Selection of a crystal with a specified Debye temperature from crystals that contain calcium

The question addressed was which of 8 crystals that contain calcium attains a Debye temperature of 366.58 K, within 9.00 K. The Debye temperature was calculated successively for single candidates, using PET-OMAD-S with UPET.

From earlier calculations, the following values of mean nearest-neighbour distance are available for the candidates.

```
candidate    structure  mean nearest-neighbour distance (Å)
CaGeBH            P3m1                                 1.72
CaCdC2O6           R-3                                 1.50
Ca3Cd2Hg         P-3m1                                 3.22
Ca2Sb           I4/mmm                                 3.17
CaMgSi          P4/nmm                                 2.84
CaMg10Cd        P6/mmm                                 3.06
Sr2CaSbN        P4/mmm                                 2.70
Ca4In4Sb3As        R3m                                 2.93
```

Earlier results for crystals that contain calcium show that those with a larger mean nearest-neighbour distance mostly have a lower Debye temperature. This is used to guide the choice of candidates.

1. For Ca2Sb, calculated first, the result was 283.86 K.
2. The value falls short of the target. Accordingly, Sr2CaSbN, whose mean nearest-neighbour distance is smaller at 2.70 Å, was calculated next and yielded 339.91 K.
3. Since the last result was too low, a candidate with a smaller mean nearest-neighbour distance was taken. For CaGeBH (1.72 Å), 608.38 K was obtained.

The search was ended without a match. From the results obtained so far and the rule by which the search was guided, the mean nearest-neighbour distance of the wanted crystal is expected to lie between 1.72 Å and 2.70 Å, but none of the untried candidates falls in that interval. The closest result was obtained for Sr2CaSbN, with 339.91 K.